Here 14 crystals of space group R-3m are screened for a linear thermal expansion coefficient at 300 K of 11.40 ×10⁻⁶/K, with a tolerance of 0.60 ×10⁻⁶/K, by calculating one candidate after the other with PBEsol in VASP.

The candidates and their shear moduli, as obtained in earlier calculations, are as follows:

| candidate | shear modulus (GPa) |
|---|---|
| TiTaC2 | 219.65 |
| RbLaO2 | 36.73 |
| Zr2TaB6 | 232.50 |
| Ba2CuBrO2 | 14.91 |
| YSc2InN4 | 119.97 |
| NaLuS2 | 34.58 |
| Al3Ag | 34.23 |
| NaLaO2 | 35.52 |
| ScGaIn2N4 | 105.67 |
| Ba2NCl | 20.29 |
| Y2MgB6 | 136.11 |
| MgHf2B6 | 212.21 |
| NaTiS2 | 42.18 |
| NaGaSe2 | 27.16 |

Among crystals of space group R-3m, earlier results indicate that a higher shear modulus usually goes with a smaller linear thermal expansion coefficient at 300 K. That trend is used to guide the search. The first candidate is Zr2TaB6, and its linear thermal expansion coefficient at 300 K comes out at 4.94 ×10⁻⁶/K. That is too low, so the next candidate should have a shear modulus that is lower: Y2MgB6, with 136.11 GPa. It gives 7.01 ×10⁻⁶/K. The value falls short, so the next choice is NaTiS2, whose shear modulus of 42.18 GPa is lower. Its result is 16.59 ×10⁻⁶/K. A straight line through the last two results puts the target at a shear modulus of about 93.07 GPa. Of the remaining candidates, ScGaIn2N4 comes closest at 105.67 GPa, and it gives 11.63 ×10⁻⁶/K. Since this meets the target value 11.40 ×10⁻⁶/K, the search is finished.